The question is which of 14 crystals that contain chlorine has a Fermi velocity of 2.755 ×10⁵ m/s, within 0.100 ×10⁵ m/s. The Fermi velocity is calculated for one candidate at a time with PBE in Quantum ESPRESSO 7.5. The mean atomic mass is already known for each candidate and is listed below.

```
candidate     structure  mean atomic mass (u)
CdHgSbCl           P3m1                117.55
Y2ClF               R3m                 58.07
Cd2AsCl            R-3m                 83.80
ScCl2          fluorite                 38.62
LiInBiCl          P-6m2                 91.55
CuClF      half-Heusler                 39.33
CoNiPCl            P3m1                 46.01
ZrHClO             Pmm2                 35.92
MgCuPCl          P4/mmm                 38.57
BaHfSiCl            R3m                 94.84
Mn2NCl             R-3m                 39.83
LiInAsCl          P-6m2                 58.03
Zr2NCl            P-6m2                 57.98
BaHfCCl             R3m                 90.82
```

For crystals that contain chlorine, earlier results indicate that the Fermi velocity is mostly higher when the mean atomic mass is higher. This trend was applied when selecting candidates.

1. First, Cd2AsCl is tried, giving 5.582 ×10⁵ m/s.
2. With the result above the target, ZrHClO is calculated next, as its mean atomic mass of 35.92 u is lower. This yields 2.163 ×10⁵ m/s.
3. The linear estimate from the last two results is a mean atomic mass of about 44.21 u. The remaining candidate nearest to that is CoNiPCl, at 46.01 u, and it gave 2.761 ×10⁵ m/s.

2.761 ×10⁵ m/s is calculated for CoNiPCl, so the target is met.